Which of the crystals that contain zinc has the wanted volume per atom

This search goes through 10 crystals that contain zinc to find one with a volume per atom of 23.412 Å³, within 0.500 Å³. Candidates are calculated one by one with SCAN, using GPAW. We already know the mean atomic mass of each candidate. These values are listed here.

| candidate | mean atomic mass (u) |
|---|---|
| ZnCdSe2 (P3m1) | 83.9 |
| MgZnSe2 (R-3m) | 61.9 |
| KZnAs (P-6m2) | 59.8 |
| Zn2TeS (P3m1) | 72.6 |
| ZnO (zinc blende) | 40.7 |
| CdZnS2 (P-4m2) | 60.5 |
| ZnCu2GeSe4 (I-42m) | 72.6 |
| ZnCd3S4 (P-43m) | 66.4 |
| ZnO (rock salt) | 40.7 |
| Zn4SeS3 (P-43m) | 54.6 |

The choice is guided by earlier results for crystals that contain zinc. In these, the crystals with a higher mean atomic mass mostly also have a larger volume per atom.

The first calculation is for ZnO (zinc blende) and gives 11.720 Å³.

The result is below the target. The next choice is a crystal with a higher mean atomic mass: Zn2TeS, at 72.6 u. It gives 23.576 Å³.

The value is within the tolerance. This crystal is therefore the one sought, and the search ends after two runs.